Finding the pressure at which Ti4CdP4S (I4/mmm) reaches a target volume per atom

I looked for the pressure that brings the volume per atom of Ti4CdP4S (I4/mmm) to 16.169 Å³, within 0.200 Å³, using MACE-MPA-0 in MACE 0.3.16 and trying one setting after another. The settings open to us are 0, 4, 8 and 16 GPa, and no other values can be run.

To begin with I tried 0 GPa, which gave 19.278 Å³. The value so far was too high, and since pressure lowers the volume per atom, the next setting had to lie on the side that corrects this. I chose 8 GPa, which gave 17.309 Å³. On a straight line through the previous two points the target falls at about 12.6 GPa. Taking the nearest setting, 16 GPa, gave 16.224 Å³. Since this lies within the tolerance, the search was complete after three runs.